## Si2N2O (Cmc2_1): finding the pressure that gives the wanted Debye temperature

At what pressure does the Debye temperature of Si2N2O (Cmc2_1) reach 801 K, within 2 K? We answer this with PBEsol calculations in VASP 6.6.1. Keep the available settings in mind. They are 0, 4, 8 and 12 GPa, and nothing in between.

The first try is at 12 GPa, and it gives 789 K. The first run sat at one end of the settings, and the value was too low. There is nowhere to go but the other way. So the next run uses 4 GPa, which gives 817 K. The linear estimate from the last two runs is about 8.6 GPa. The nearest setting is 8 GPa. There we get 802 K. That falls within the tolerance. We are done after three runs.